## Finding a crystal with a chosen Young's modulus among crystals that contain tellurium

Here we ask which of 14 crystals that contain tellurium comes within 3.00 GPa of a Young's modulus of 45.78 GPa. Calculations with PBE+D3(BJ) in the unnamed code are run for one candidate after another.

Earlier calculations give us a starting point: the volume per atom of each candidate, shown in the table below.

| candidate | volume per atom (Å³) |
|---|---|
| Al4Te2SeS (P3m1) | 26.57 |
| W2Te3Se (P-3m1) | 23.11 |
| Ga3InTe2Se2 (P3m1) | 28.26 |
| AlGa2Tl3TeSe5 (Cm) | 28.36 |
| ZrTe2 (Pa-3) | 29.41 |
| BiSbTe2S (R3m) | 29.67 |
| W2Te3Se (P-6m2) | 23.10 |
| WTeS (P-6m2) | 20.55 |
| Al4TeSe2S (P3m1) | 25.15 |
| GaInTeSe (Cm) | 30.37 |
| Mo2Te3Se (P3m1) | 22.98 |
| In4Te2SeS (Pm) | 31.57 |
| BiSbTe3 (P2_1/m) | 32.55 |
| HfSnTe4 (P-3m1) | 30.17 |

We can use what earlier results tell us about crystals that contain tellurium. In these, the ones with a larger volume per atom mostly have a lower Young's modulus, and this steers the search.

The search opens with W2Te3Se (P-3m1), whose calculated Young's modulus is 100.22 GPa.

We are too high, which points to a crystal with a larger volume per atom. With 30.37 Å³, GaInTeSe fits, and it gives 31.77 GPa.

Joining the last two results with a straight line points to a volume per atom of about 28.88 Å³. Among the remaining crystals, AlGa2Tl3TeSe5 is closest with 28.36 Å³. It yields 37.94 GPa.

A straight line through the last two results puts the target at a volume per atom of about 25.81 Å³. Of the candidates left, Al4TeSe2S comes nearest (25.15 Å³), and it gives 46.00 GPa.

This is the crystal that meets the target, found after four runs.